### Finding the thickness of a film with (10-10) faces at which MgS (wurtzite) reaches a target surface energy

At which thickness of a film with (10-10) faces does the surface energy of MgS (wurtzite) come to 0.574 J/m², within 0.006 J/m²? This was determined from PBEsol calculations in VASP. Within this study, runs can be made at 3.5, 7, 10.5 and 13.9 Å and at no other setting.

A first calculation at 13.9 Å results in 0.596 J/m². 10.5 Å was tried next, because the first run, made at the end of the range of settings, gave a value that was too high and left candidates on one side only. It gave 0.592 J/m². That step was correct in direction but too short. At 7 Å, further on, the result is 0.572 J/m². No further settings were tried, as this value falls within the tolerance. The search thus required three runs.